Crystals that contain boron: looking for a chosen volume per atom

We look for a crystal with a volume per atom of 6.01 Å³, give or take 0.50 Å³, among 13 crystals that contain boron. The volume per atom is computed for one candidate after another, with PBEsol in VASP 6.6.1. For every candidate, the mean atomic mass is known in advance. Here they are:

| candidate | mean atomic mass (u) |
|---|---|
| W2B (I4/mcm) | 126 |
| BN (rock salt) | 12 |
| TiB2 (fluorite) | 23 |
| AlBH6 (P4/mmm) | 5 |
| Hf2B (P6_3/mmc) | 123 |
| BAs (CsCl type) | 43 |
| GaBAs2 (Cm) | 58 |
| BBi (CsCl type) | 110 |
| BPO4 (I-4) | 18 |
| AgB2 (fluorite) | 43 |
| MgBH5 (P4/mmm) | 6 |
| LaRh3B2 (P6/mmm) | 78 |
| CaB6 (Pm-3m) | 15 |

For crystals that contain boron, earlier calculations suggest that the mean atomic mass and the volume per atom tend to rise together: a higher mean atomic mass mostly means a larger volume per atom. That guides which candidate to try.

The first candidate is AlBH6, and its volume per atom comes out as 4.85 Å³. Below the target. CaB6 has a higher mean atomic mass, 15 u, and gives 10.06 Å³. From a straight line through the last two results, the target lies at a mean atomic mass of about 7 u. The best match left is MgBH5, with 6 u, and it gives 5.81 Å³. This crystal meets the requirement, which finishes the search after three runs.